Among 9 crystals that contain boron, I want one whose Young's modulus is 77 GPa, within 10 GPa. I run PET-MAD-S 1.6 in UPET, one candidate after another. Known formation energies of the candidates, from earlier calculations:

\begin{tabular}{lrr}
\hline
candidate & structure & formation energy (eV/atom) \\
\hline
B2PN & R3m & -0.3341 \\
AlRe2B2 & Cmmm & -0.3147 \\
GaBP2 & P-4m2 & -0.2869 \\
InB5Sb4As2 & P3m1 & 0.2372 \\
GaIn2B3Sb6 & P3m1 & 0.2907 \\
VWB4 & Pmma & -0.4321 \\
Na2AlBC2 & P-6m2 & 0.2483 \\
GaAgB4C4 & P2/m & 0.1309 \\
InBSb2 & R3m & 0.3343 \\
\hline
\end{tabular}

Previous results for crystals that contain boron link formation energy and Young's modulus. Those with a higher formation energy mostly have a lower Young's modulus, and I choose on that basis. First candidate: Na2AlBC2. Result: 101 GPa. Too high. Moving to a higher formation energy, the next choice is GaIn2B3Sb6 (0.2907 eV/atom), which yields 78 GPa. This crystal meets the target. Done after two runs.